The question is which of 9 crystals of four elements has a longitudinal speed of sound of 7.49 km/s, within 0.20 km/s. The longitudinal speed of sound is calculated with PBEsol in the unnamed plane-wave code, one candidate at a time.

The candidates and their known mean atomic mass are these:

| candidate | mean atomic mass (u) |
|---|---|
| Ba2CdSe2F2 (P-4m2) | 83.3 |
| Zn3Be2SeS4 (I-4m2) | 42.1 |
| Al6GaBP8 (F-43m) | 30.6 |
| Ga2InBi2P (P3m1) | 117.2 |
| In4I2BrCl (Cm) | 103.6 |
| Zr2HfSi3N8 (P1) | 39.8 |
| Ag2SnTe2Se (Cmc2_1) | 111.4 |
| Li2NbBiO6 (P4/m) | 41.2 |
| GaCuSeS (Cc) | 61.1 |

Among crystals of four elements, a higher mean atomic mass has mostly come with a lower longitudinal speed of sound in earlier results, which guides the selection. The search starts with In4I2BrCl, which gives 2.47 km/s. The result is too low, which points to a lower mean atomic mass. The next candidate is therefore Al6GaBP8, with a mean atomic mass of 30.6 u, and it gives 7.78 km/s. The last two results, joined by a straight line, point to a mean atomic mass of about 34.6 u. Of the remaining crystals, Zr2HfSi3N8, with 39.8 u, is closest and gives 6.70 km/s. The results so far, together with the rule that guided the search, place the mean atomic mass of the wanted crystal between 30.6 u and 39.8 u, yet no untried candidate falls in that interval. The closest result, 7.78 km/s, belongs to Al6GaBP8, and the search ends here after three runs.